The in-plane stress of TiO2 (P4_2/mnm) as a function of biaxial strain in the (100) plane

The aim was to find the biaxial strain in the (100) plane at which the in-plane stress of TiO2 (P4_2/mnm) came to −8.4 GPa, within 0.9 GPa. The runs used optB86b-vdW in VASP. Only a fixed set of settings was available for the simulations: -3, -1.5, +1.5 and +3 %.

The first run, at +1.5 %, gave 4.7 GPa. With the current value too high, the search drew on a basic fact: more stretching needs more tensile stress. Following it, the next run was made at −1.5 % and gave −4.4 GPa. Fitting a straight line to the last two runs gave an estimate of about −2.8 %. The closest available setting was −3 %, and it yielded −9.0 GPa. With that, the target of −8.4 GPa was met, and the search stopped.